Determination of the share of O replaced by S at which TiO2 (rutile) attains a target lattice parameter a

Calculations with PBEsol in SIESTA were used to find the share of O replaced by S that brings the lattice parameter a of TiO2 (rutile) to 5.415 Å within 0.020 Å. Calculations are available only at 0, 25, 50, 75 and 100 %.

A first run was made at 0 %. It gives 4.596 Å. An end setting was used first and its value is too low. Only one side is left to search, and 50 % comes next, with 5.367 Å. The previous change moved the value toward the target without reaching it. Continuing in the same direction, the run at 75 % gives 5.485 Å. Neither 50 % nor 75 %, which are neighbouring settings, gives a result within the tolerance of the target, although the target of 5.415 Å lies between their results. The closer of the two is 50 %, at 5.367 Å. The target would be reached at about 60 % on a straight line between them.